# Matching a target minimum direct gap within crystals that contain gallium

Which of 11 crystals that contain gallium has a minimum direct gap of 2.01 eV, within 0.05 eV? Minimum direct gap is calculated one candidate at a time with r2SCAN+D3(BJ) in GPAW. Before these runs, each structure was relaxed with PBEsol. Mean atomic mass is known for all candidates and listed here:

```
candidate          mean atomic mass (u)
Ga3SbP2 (I-4m2)                   65.48
Ga3InN4 (Cm)                      47.50
AlGa2As2P (P3m1)                  57.87
Ga3InCd2O8 (R-3m)                 48.34
GaAlP2 (P-4m2)                    39.66
GaP (wurtzite)                    50.35
BaSrGa4Te8 (C2)                  108.90
GaIn2P3 (I-4m2)                   65.38
Ga2AsP (R3m)                      61.34
ZnGa6SiN8 (Pm)                    38.99
Al2Ga2AsP3 (Fmm2)                 45.16
```

Earlier results for crystals that contain gallium show that those with a higher mean atomic mass mostly have a smaller minimum direct gap. This guides the choice. Ga3SbP2 first: 0.86 eV. The value lies below the target, and a candidate with a lower mean atomic mass is taken: ZnGa6SiN8 (38.99 u), which gives 2.15 eV. The last two results, joined by a straight line, reach the target at a mean atomic mass of approximately 41.86 u. The next candidate is therefore GaAlP2 (39.66 u), giving 1.99 eV. It is within tolerance, so this is the crystal sought.